From a set of 16 crystals that contain molybdenum, a crystal with a density of 10.1 g/cm³ (tolerance 0.3 g/cm³) is sought. The calculations are carried out with r2SCAN in VASP, for one candidate at a time. Each candidate is listed below with its previously known mean atomic mass.

| candidate | mean atomic mass (u) |
|---|---|
| Ti5Al10Mo (P4mm) | 38 |
| HfMoN2 (C2/m) | 76 |
| V2Mo2Si5Ge3 (Amm2) | 54 |
| ZnMoN2 (P6_3/mmc) | 47 |
| Nb4W3Mo (Pm) | 127 |
| WMoO6 (Imma) | 47 |
| W2MoC3 (P-6m2) | 83 |
| BaMoSe4 (I4_1/a) | 92 |
| TaVMoC2 (R3m) | 70 |
| ZrTiMoSi6 (P2) | 45 |
| Nb2V3Mo (R-3m) | 72 |
| Ta4NbMo (C2/m) | 152 |
| W3MoO12 (Pmm2) | 52 |
| WMo3N2 (P-4m2) | 83 |
| WMoSi3Ge (P4mm) | 73 |
| RhIrMo6 (P-4m2) | 109 |

For crystals that contain molybdenum, previous results show a tendency for the density to be higher where the mean atomic mass is higher. This is used to guide the search.

For the first candidate, V2Mo2Si5Ge3, the calculation yields 6.6 g/cm³.

With the value too low, W2MoC3 is chosen next for its higher mean atomic mass of 83 u. The calculation returns 13.3 g/cm³.

A linear estimate from the two most recent results places the target near a mean atomic mass of 69 u. The closest remaining candidate is TaVMoC2 (70 u), which yields 10.2 g/cm³.

The deviation from the target is within the tolerance, which identifies this crystal as the one sought.